Runs with PBE in Quantum ESPRESSO were used to locate the biaxial strain in its plane at which the electron affinity of WTe2 (single layer) equals 3.632 eV to within 0.020 eV. Calculations can only be done at -1.5, -0.75, 0, +0.75 and +1.5 %.

At −1.5 %, the first calculation gives 3.409 eV. The opening run was at the limit of the settings and gave too low a value. All other settings are therefore on the same side, and 0 % came next. It returned 3.627 eV. With this result inside the tolerance, the search is complete after two runs.